The task is to find the biaxial strain in the (001) plane at which SiGe5Sn2 (I-42m) has a mean nearest-neighbour distance of 2.4615 Å, within 0.0020 Å. The runs use LDA in CP2K. The set of possible settings is fixed. It consists of -2, -1, 0, +1 and +2 %.

The search begins at +2 %, with a result of 2.4772 Å. Because stretching a crystal usually moves its atoms apart and the current value is too high, the next setting to try is 0 %. This yields 2.4564 Å. Between 0 % and +2 % the value crosses the target. The run at +1 % gives 2.4668 Å. The target of 2.4615 Å sits between two neighbouring settings, 0 % and +1 %. Neither result is within the tolerance. The best available choice is 0 %, which gives 2.4564 Å. A linear estimate places the target at about +0.5 %.